Ionisation energy among films with (001) faces

Which of 10 films with (001) faces has an ionisation energy of 7.143 eV, within 0.090 eV? Candidates are calculated one by one with r2SCAN in VASP. Mean nearest-neighbour distance of the candidates, from earlier calculations:

```
candidate    crystal structure                    film  mean nearest-neighbour distance (Å)
InAs(001)                 Pa-3                   3.8 Å                                2.594
YAsO4(001)              I4_1/a                   8.4 Å                                1.803
AgCl(001)                    –  8 Å, Ag at the surface                                2.725
TaInO4(001)               P2/c                   5.2 Å                                1.910
CsClO4(001)              F-43m                   4.0 Å                                1.759
SnS2(001)                Fd-3m                   5.2 Å                                2.474
TaNO(001)                 C2/m                  12.8 Å                                1.936
ScTaO4(001)               P2_1                  10.3 Å                                1.992
SiGeO4(001)            P-42_1m                  16.7 Å                                1.791
LuVO4(001)              I4_1/a                   8.2 Å                                1.810
```

The choice follows a trend seen before in films with (001) faces. A larger mean nearest-neighbour distance there mostly means a lower ionisation energy.

Run 1, SiGeO4(001): 6.631 eV. The result is below target, so CsClO4(001), with a smaller mean nearest-neighbour distance of 1.759 Å, is next. It gives 7.224 eV. That matches the target of 7.143 eV, so this crystal is the answer. Search closed after two runs.